Which of 13 films that contain strontium has a surface energy of 0.974 J/m², within 0.050 J/m²? We calculate the surface energy with PBE in GPAW, one candidate at a time. Earlier calculations supply the mean nearest-neighbour distances listed here for all candidates.

```
candidate        crystal structure    film  mean nearest-neighbour distance (Å)
SrNi2Ge2(100)               I4/mmm   4.2 Å                                 2.46
SrS(001)                 rock salt  12.1 Å                                 2.99
SrAlGe(11-20)                P-6m2   8.7 Å                                 2.79
SrCuP(11-20)              P6_3/mmc   8.3 Å                                 2.52
SrCaGe(001)                   Pnma  13.8 Å                                 3.09
SrI2(100)                     Pnma  12.6 Å                                 3.34
SrB6(110)                    Pm-3m   8.9 Å                                 1.87
Sr2InSbN4(100)                C2/m  17.4 Å                                 2.31
SrNi2As2(101)               I4/mmm  11.6 Å                                 2.49
SrAg4As2(10-11)               R-3m   3.9 Å                                 2.64
SrSnO3(001)                   Pnma   8.7 Å                                 2.13
SrSi(001)                     Cmcm  12.2 Å                                 2.83
SrTe(110)                rock salt   9.5 Å                                 3.25
```

For films that contain strontium, earlier results link a larger mean nearest-neighbour distance to a lower surface energy in most cases. The search uses this to pick candidates.

1. The candidate SrS(001) goes first and gives 0.382 J/m².
2. The result stays under the target. The next candidate, SrAg4As2(10-11), has a smaller mean nearest-neighbour distance (2.64 Å) and gives 0.710 J/m².
3. From a straight line through the last two points, the target falls at a mean nearest-neighbour distance of about 2.36 Å. We take Sr2InSbN4(100) (2.31 Å), the nearest one left, and get 1.559 J/m².
4. A straight line through the last two results puts the target at a mean nearest-neighbour distance of about 2.54 Å. Of the remaining candidates, SrCuP(11-20) comes closest (2.52 Å) and gives 0.859 J/m².
5. A linear estimate points to a mean nearest-neighbour distance of roughly 2.49 Å. The closest remaining candidate is SrNi2As2(101), with 2.49 Å. It yields 0.688 J/m².
6. The result for SrNi2As2(101) moves away from the target, against the rule of thumb, so the mean nearest-neighbour distance does not decide everything. Since the value is too low, we choose SrNi2Ge2(100), whose mean nearest-neighbour distance is smaller at 2.46 Å. Its result is 0.946 J/m².

The result matches the target of 0.974 J/m² within the tolerance. This is the crystal the search looks for.